Adjusting the strain along [001] under uniaxial stress until SrNbO3 (cubic perovskite) has the required volume per atom

Goal: find the strain along [001] under uniaxial stress at which SrNbO3 (cubic perovskite) has a volume per atom of 13.607 Å³ (±0.010 Å³). All runs used PET-OMat-S in UPET. Runs are only available at -1, 0, +1 and +2 %.

I started at 0 % and got 13.677 Å³.

So far the result is too high. Because stretching a crystal usually gives it more volume, the setting moves to -1 %, which gives 13.601 Å³.

Close enough to 13.607 Å³, so that ends the search after two runs.